## MgZn2Te3 (P-4m2): finding the shear strain between [100] and [001] that gives a chosen minimum direct gap

For MgZn2Te3 (P-4m2), the aim is a minimum direct gap of 1.470 eV within 0.010 eV. The shear strain between [100] and [001] is varied, and each setting is calculated with PBEsol in GPAW 26.7.0. We were able to run the calculations at 0, +2.25, +4.5 and +6.75 %, and at no other settings.

A first calculation at +6.75 % gives a value of 1.266 eV. With the first run at the extreme setting and its value too low, there is no room to move outward. The search proceeds with +4.5 % and obtains 1.351 eV. From a straight line through the latest two values, the target falls at roughly +1.3 %. Running the nearest setting, +2.25 %, gives 1.425 eV. Based on a linear estimate through the last two runs, the target should lie at about +0.9 %. At 0 %, the nearest available setting, the result is 1.474 eV. This is within the tolerance of the target, so the search ends here.